Searching crystals of three elements for a wanted effective hole mass

The question is which of 11 crystals of three elements reaches an effective hole mass of 0.194 mₑ within 0.040 mₑ. Each candidate gets its own PBE+D3(BJ) calculation in CP2K.

Earlier calculations give the following band gap for the candidates:

| candidate | structure | band gap (eV) |
|---|---|---|
| Si2SnC | Pmn2_1 | 0.44 |
| Zn4Te3Se | P-43m | 1.05 |
| LiAlTe2 | R3m | 0.36 |
| SrSnS3 | Pnma | 0.64 |
| Cd2TeSe | P-4m2 | 0.48 |
| LiBiO2 | R-3m | 1.13 |
| Sn3SeS5 | R3 | 0.78 |
| AlGa2As3 | P6_3mc | 0.66 |
| SnSiO4 | P2 | 2.10 |
| RbPb2I5 | I4/mcm | 1.95 |
| LaIO | P4/nmm | 3.68 |

In earlier results for crystals of three elements, the band gap and the effective hole mass mostly rise together, with a larger band gap usually meaning a larger effective hole mass. This guides my choice. My first calculation is for AlGa2As3. The result is 0.126 mₑ. To bring the value up I go to a larger band gap: Zn4Te3Se at 1.05 eV gives 0.187 mₑ. This crystal meets the target within the tolerance, and I stopped after two runs.